Which of 10 films with (010) faces has an electron affinity of 3.87 eV, within 0.10 eV? I calculate the electron affinity candidate by candidate with PBE in SIESTA. The crystal structures were relaxed beforehand with PBEsol.

Earlier calculations give the following band gap for the candidates.

```
candidate           crystal structure              film  band gap (eV)
NaLi2Sc3N3Cl3(010)                 Cm            15.0 Å           2.95
Si2Ge3Sn(010)                    Imm2  18.2 Å, H-capped           0.59
Zn2SeS(010)                        Cm             3.9 Å           3.23
YNbO4(010)                       C2/c             5.5 Å           3.99
Ge4Te2SeS(010)                     Cm             8.0 Å           0.66
HfO2(010)                      P2_1/c             7.7 Å           2.23
Al2SiGeO7(010)                     Cm             3.9 Å           1.09
Al2Ga3AsP4(010)                    Cm             7.8 Å           1.22
PtI2(010)                      P2_1/c            17.0 Å           0.47
SiGe(010)                        Imm2  12.9 Å, H-capped           0.54
```

I guide the choice by a trend seen in earlier results for films with (010) faces: those with a larger band gap mostly have a smaller electron affinity. Run 1: YNbO4(010), with an electron affinity of 2.82 eV. Too low. The next candidate has a smaller band gap: NaLi2Sc3N3Cl3(010) (2.95 eV). The result is 1.78 eV. With NaLi2Sc3N3Cl3(010), the value moved away from the target. This shows that the band gap is not the only thing that counts. I continue. Since the result falls short of the target, I choose Ge4Te2SeS(010), with a smaller band gap of 0.66 eV. It yields 3.97 eV. That matches the target of 3.87 eV within the tolerance, and I stop after three runs.